To find which of 16 crystals of four elements comes within 0.200 eV of a band gap of 4.196 eV, I ran PBE in CP2K 2026.2 for one candidate at a time. The geometries come from a prior relaxation with r2SCAN. The table gives the known mean atomic mass of each candidate.

```
candidate           mean atomic mass (u)
CsRbZrF6 (P-3m1)                      47
HfTiWC2 (R3m)                         87
Ti2RuCN2 (Imm2)                       39
KLaHf2O6 (P4/mmm)                     63
Ga4SbAsP2 (R3m)                       67
AlGaSb4N6 (Cm)                        56
YScSi2O7 (C2)                         27
Sr2ZrTiO6 (P4/mmm)                    41
YSc3Al2N6 (Cm)                        30
AlGaIn4N6 (Cm)                        53
Hf3TiAl2C2 (P3m1)                     83
Si2GeSnTe8 (P3)                      106
NaLaTi2O6 (Imm2)                      35
Sr2HfSnO6 (I4/m)                      57
TiNb4CN4 (R3m)                        49
AlGaIn3Sb5 (R3m)                     105
```

In earlier results for crystals of four elements, the band gap was mostly smaller where the mean atomic mass was higher. I took this as the guide for the search.

First candidate: CsRbZrF6, giving 6.959 eV.

Too high. I moved to a higher mean atomic mass with Hf3TiAl2C2 (83 u), which gives 0.000 eV.

A linear estimate through the last two results puts the mean atomic mass at about 61 u. The nearest remaining crystal, KLaHf2O6 at 63 u, gives 3.432 eV.

The last two results give a linear estimate of about 59 u for the mean atomic mass. Among the remaining candidates, Sr2HfSnO6 is nearest at 57 u. It gives 4.151 eV.

So this crystal is the one that was wanted, and no further candidates need to be checked.